Finding the biaxial strain in the (0001) plane at which GaBN2 (P3m1) reaches a set band gap

At which biaxial strain in the (0001) plane does the band gap of GaBN2 (P3m1) come to 4.48 eV? The tolerance is 0.01 eV. Runs are done with HSE06@PBE in GPAW. Relaxation of the structures preceded these runs and used r2SCAN. Calculations can be done for -0.8, 0, +0.8 and +1.6 % and for no other settings.

First setting 0 %. The value comes out as 4.42 eV.

Below target. With one point the trend is unknown, so +0.8 % is tried next. Result: 4.47 eV.

This lies within the tolerance. The search ends.